# Finding a target maximum zone-centre phonon frequency without LO shift among crystals that contain lithium

Question: which of 10 crystals that contain lithium has a maximum zone-centre phonon frequency without LO shift of 771.8 cm⁻¹, within 20.0 cm⁻¹? Method: PBE in SIESTA, one candidate per run. Earlier calculations provide these values of the volume per atom:

```
candidate	volume per atom (Å³)
SrLi4TeC (R3m)	18.4
Li2InCu (Heusler)	15.6
LiTaO3 (R-3)	11.5
LiAuSi2B2 (P-3m1)	13.6
LiWO3 (R-3c)	10.8
NaLiSiH6 (F-43m)	10.0
LiPt3 (Cu3Au type)	14.5
LiAl3 (Cu3Au type)	16.4
Li2CuS2 (P-4m2)	17.4
LiScF4 (R-3m)	11.4
```

Earlier results for crystals that contain lithium show that a larger volume per atom mostly goes with a lower maximum zone-centre phonon frequency without LO shift. This guides the choice of candidates.

The first run is for SrLi4TeC. Its maximum zone-centre phonon frequency without LO shift is 490.9 cm⁻¹. Below the target. The search turns to LiAl3, whose volume per atom is 16.4 Å³, a smaller value. Its result is 381.3 cm⁻¹. LiAl3 did not behave as the rule of thumb expects. Its result went further from the target. So the volume per atom alone does not decide. To raise the result, we selected a crystal with a smaller volume per atom: LiAuSi2B2, at 13.6 Å³. Its calculation yields 777.8 cm⁻¹. The target is met by LiAuSi2B2, whose value is 777.8 cm⁻¹.